# Setting the lattice parameter c of NiPt3Si3Ge (Pm) by pressure

The aim here is to find the pressure at which NiPt3Si3Ge (Pm) has a lattice parameter c of 5.862 Å, give or take 0.008 Å. Each run uses PBEsol in VASP 6.6.1. The available settings are limited to 0, 4, 8 and 16 GPa.

We start at 0 GPa, which gives 5.951 Å. The current value is too high. It is known that pressure usually shortens the lattice parameters, so 8 GPa is the sensible next setting. It gives 5.864 Å. Close enough to 5.862 Å, so no further runs are needed.